# Screening crystals that contain tellurium by density

The task: find one of 9 crystals that contain tellurium whose density is 5.101 g/cm³, within 0.100 g/cm³. We calculate candidates one by one with PBEsol in VASP.

Each candidate comes with a known mean atomic mass, listed below.

```
candidate    structure  mean atomic mass (u)
GeBi2Te2Se2       Imm2                129.10
In4GeBi2Te       I-42m                134.68
Mg4Te2SeS         Aem2                 57.93
MgCd3Te4            Cc                108.99
Cd3Te2S          I-4m2                104.08
Mg3ZnCd4Te8      I-4m2                100.55
Mg3Te2Se         P-3m1                 67.85
KAlTe2            P3m1                 80.32
Cs2TeICl5         I4mm                 77.51
```

The choice follows a trend from earlier results for crystals that contain tellurium: a higher mean atomic mass mostly comes with a higher density.

The first candidate is In4GeBi2Te. Its density comes out as 6.382 g/cm³. Too high. MgCd3Te4 has a lower mean atomic mass, 108.99 u. Its result is 5.318 g/cm³. The linear estimate gives a mean atomic mass of about 103.75 u. Of the crystals left, Cd3Te2S lies nearest, at 104.08 u. We get 5.606 g/cm³. The rule of thumb fails for Cd3Te2S. Its value moves the wrong way. The mean atomic mass explains only part of the trend. The search continues. We need a lower value, so we move to a lower mean atomic mass. Mg3ZnCd4Te8 has 100.55 u and gives 5.050 g/cm³. This is within the tolerance of the target, and the search stops after four runs.